Among 13 crystals of space group Pmmm, one with a density of 5.17 g/cm³ within 0.20 g/cm³ is sought. PBE calculations in VASP 6.6.1, one candidate at a time. Each candidate with its mean atomic mass, known beforehand:

```
candidate,mean atomic mass (u)
Si5C,25.41
Si5Br2,42.89
GaSb3,108.75
GaSbTe2S,95.75
GaP,50.35
RbYP,68.45
GaAs,72.32
Sb2Se3,96.09
Y3AlN4,43.72
LiCl,21.20
GaN,41.87
In3SbAs2,102.68
TiMo3Ge8,76.40
```

Among crystals of space group Pmmm, those with a higher mean atomic mass have mostly had a higher density in earlier results, which guides the search. For GaSbTe2S, the first candidate, density is 4.78 g/cm³. Since the target is undershot, the next candidate is In3SbAs2, whose mean atomic mass is higher at 102.68 u, and it returns 6.50 g/cm³. A straight line through the last two results gives a mean atomic mass of about 97.32 u. The nearest candidate left, Sb2Se3 with 96.09 u, gives 5.23 g/cm³. Match found after three runs: this crystal meets 5.17 g/cm³ within tolerance.